## Screening of crystals that contain selenium by effective hole mass

Calculations with r2SCAN in VASP were made, one candidate at a time, to find which of 11 crystals that contain selenium had an effective hole mass of 0.238 mₑ within 0.040 mₑ.

The candidates, with their band gap from earlier calculations, were as follows.

```
candidate             band gap (eV)
MgSe (rock salt)                2.4
Li4SeS3 (P3m1)                  1.1
LaLuSe3 (C2/m)                  1.3
Al2CuAsSe2 (I-4m2)              1.2
Mg2InAgSe4 (I-42m)              1.7
Na2SeO4 (Cmcm)                  4.2
Lu4Cu4Se7S (Imm2)               1.5
SrSe (rock salt)                2.7
Na2Se (antifluorite)            2.7
YInTeSe (Ima2)                  0.3
CdSe (zinc blende)              1.0
```

Among crystals that contain selenium, earlier results had shown that the effective hole mass was mostly larger where the band gap was larger. The candidates were picked with this in mind.

1. First, LaLuSe3 was calculated: 0.414 mₑ.
2. This was too high, so a crystal with a smaller band gap came next: Li4SeS3, whose band gap was 1.1 eV. It gave 1.049 mₑ.
3. With Li4SeS3, the result moved away from the target despite its band gap. The rule of thumb did not hold here, and the search went on. Being too high, the result pointed to a smaller band gap. YInTeSe (0.3 eV) was calculated next and gave 0.232 mₑ.

This crystal met the target within the tolerance, so the search ended here.